Using SIESTA 5.4.2 with revPBE, I searched for the biaxial strain in the (001) plane at which the density of TiTaN2 (P4/mmm) comes to 9.873 g/cm³, within 0.020 g/cm³. For this check, the available settings are 0, +0.8, +1.6 and +2.4 %, so the answer has to come from one of those.

The first calculation, at 0 %, gives 10.260 g/cm³.

The value so far is too high. Since stretching a crystal usually lowers its density, the next run goes to +0.8 %, which gives 10.130 g/cm³.

A straight line through the last two runs reaches the target at about +2.38 %. The nearest available setting is +2.4 %, which gives 9.874 g/cm³.

That meets the target of 9.873 g/cm³ within the tolerance. The search is finished.